**The biaxial strain in the (111) plane required for a chosen in-plane stress in AlN (zinc blende)**

Our task is to locate the biaxial strain in the (111) plane that brings the in-plane stress of AlN (zinc blende) to 4.69 GPa, within 1.00 GPa, by means of PBEsol calculations in the unnamed plane-wave code. Calculations are available only at the following settings: -2, -1, +1 and +2 %.

The calculation at −1 %, our starting point, gives −5.08 GPa.
As the value found so far is too low and more stretching needs more tensile stress, the search continues with +2 %. The result at this setting is 9.09 GPa.
From a linear estimate based on the last two runs, the target should be reached at about +1.1 %. The run at +1 %, the nearest possible setting, gives 4.72 GPa.
This agrees with the target within the tolerance, and the search concludes.